The question is this. Which of 10 crystals of space group I4mm has an effective hole mass of 1.2 mₑ, within 0.1 mₑ? The effective hole mass is calculated for one candidate at a time, with PBE in SIESTA 5.4.2. Each candidate's minimum direct gap is available from earlier calculations. These values appear in the table that follows.

```
candidate   minimum direct gap (eV)
ScAlGaN3                       0.84
BaLaScO4                       3.14
SrLuGaO4                       3.67
YScInN3                        0.66
Sr2CaHf2O7                     3.85
SrScGaO4                       3.46
SrCaTiO4                       2.13
LuMgAlO4                       1.56
LuMgScO4                       3.02
SrLaInO4                       3.33
```

Earlier results suggest a rule that holds for crystals of space group I4mm. Where the minimum direct gap is larger, the effective hole mass is mostly larger as well. We follow this rule in choosing candidates.

1. First, SrScGaO4 is calculated. Its effective hole mass is 1.7 mₑ.
2. The value is too high. A smaller minimum direct gap is called for, so LuMgAlO4 comes next (1.56 eV). The result is 1.2 mₑ.

With this result the target is met. The search ends here.